**Al2PN (P3m1): choice of pressure for a target change in volume per atom**

At what pressure does the change in volume per atom of Al2PN (P3m1) reach -7.243 %, within 0.400 %? Calculations with PET-OMAD-S+D3(BJ) in UPET 0.3.1 answer this. No setting other than 5, 10, 15 and 20 GPa is open for a run.

The search starts at 20 GPa. The result there is -12.466 %.
The first run sat at the edge of the available settings. It came out too low. Settings on only one side are left to try. The run with 15 GPa gives -9.922 %.
A straight line through the last two runs reaches the target at about 9.7 GPa. The nearest available setting is 10 GPa. It gives -7.071 %.
This is within the tolerance of the target. The search ends.